Finding a crystal with a given mean nearest-neighbour distance among crystals that contain palladium

We are looking for a crystal among 10 crystals that contain palladium whose mean nearest-neighbour distance is 2.5745 Å to within 0.0200 Å. The mean nearest-neighbour distance is calculated for one candidate after another, using MACE-MPA-0 in MACE. The table below gives the known mean atomic mass of each candidate.

```
candidate            mean atomic mass (u)
CoCu2Pd3Sn6 (P-3m1)                 101.5
NiPd2RuGe2 (P-4m2)                   86.3
Lu4MgZnPd2 (R-3m)                   125.3
Co2Pd3Si10 (I4/mmm)                  47.9
Fe3Pd (C2/m)                         68.5
NiPd3 (C2/c)                         94.5
CoPd5SiGe2 (Pm)                      84.9
Fe3Co4Pd5 (Pmmm)                     77.9
TlAuPd2 (P4_2/mmc)                  153.5
InAuPdSn (P3m1)                     134.2
```

Among crystals that contain palladium, earlier results show that the mean nearest-neighbour distance is mostly larger when the mean atomic mass is higher. This guided which candidate we tried.

The calculation for TlAuPd2, the first candidate, gives 2.8519 Å. That is too high. The next candidate should have a lower mean atomic mass, so we choose CoCu2Pd3Sn6, with 101.5 u, and obtain 2.6574 Å. A linear estimate from the last two results points to a mean atomic mass of roughly 79.3 u. Among the crystals not yet calculated, Fe3Co4Pd5 is nearest at 77.9 u, and we obtain 2.6128 Å. The last two results define a straight line, which meets the target at a mean atomic mass of about 57.6 u. Of the remaining candidates, Co2Pd3Si10 with 47.9 u is nearest to this, and it gives 2.4160 Å. A straight line through the last two results puts the target at a mean atomic mass of about 72.1 u. Of the candidates left, Fe3Pd comes nearest, with 68.5 u, and it gives 2.5749 Å. This crystal fulfils the target of 2.5745 Å. It is the one we were looking for, found after five runs.